In this search, the setting that changes is the biaxial strain in the (0001) plane, and the goal is a mean nearest-neighbour distance of 1.922 Å for Li2Mn3NiO8 (R-3m), within 0.001 Å. All runs use PBE in the unnamed code. Only the following settings can be computed: -1, -0.5, 0, +0.5 and +1 %.

At -0.5 %, the starting point, the result is 1.926 Å. With the current result too high, physics offers a clear hint: stretching a crystal usually moves its atoms apart. Following that hint, the search moves to -1 %, which gives 1.922 Å. This is close enough to the target of 1.922 Å, so the search stops after two runs.